A target volume per atom of 11.89 Å³, with a tolerance of 0.01 Å³, is set for V2AlC (P6_3/mmc). The required strain along [0001] under uniaxial stress is located by calculations with r2SCAN in the unnamed code. Runs are restricted to 0, +1, +2 and +3 %.

A first run is made at 0 % and gives 11.83 Å³. Because stretching a crystal usually gives it more volume, and the value so far is too low, the search was moved to +2 %. A value of 11.95 Å³ was found. By linear estimate, the target should be reached at about +1.0 %. The next run is therefore made at +1 %, which gives 11.89 Å³. This lies within the tolerance of the target, and the search is stopped here.